**Which of the crystals of space group P3m1 has the minimum direct gap we want**

I used PBEsol in Elk to find which of 9 crystals of space group P3m1 reaches a minimum direct gap of 2.969 eV. The tolerance was 0.100 eV, and each run covered one candidate. The crystal structures had been relaxed beforehand with PBE, a different method from the one used here. The candidates and their known mean atomic mass:

| candidate | mean atomic mass (u) |
|---|---|
| Zn2SeS | 60.45 |
| ZrHfTiO6 | 45.95 |
| Zn3CdSe2S2 | 66.33 |
| LaScO3 | 46.37 |
| Zn2TeSe | 84.33 |
| Ga3As2P | 65.00 |
| InAlN2 | 42.45 |
| GaAlN2 | 31.18 |
| Si3PbC4 | 42.44 |

For crystals of space group P3m1, earlier results link the two properties in opposite directions. Those with a higher mean atomic mass mostly have a smaller minimum direct gap. I picked candidates on that basis.

Zn2TeSe came first. Its minimum direct gap is 0.350 eV. Too low, so I picked LaScO3, whose mean atomic mass is lower at 46.37 u. Its result is 3.601 eV. That is too high. So the next candidate has a higher mean atomic mass: Zn2SeS, at 60.45 u. It gives 1.268 eV. I stopped the search after three runs without a match. We were aiming for 2.969 eV. The results and the search rule put the wanted mean atomic mass between 46.37 u and 60.45 u. No candidate left untried has a mean atomic mass in that window. The closest was LaScO3, with 3.601 eV.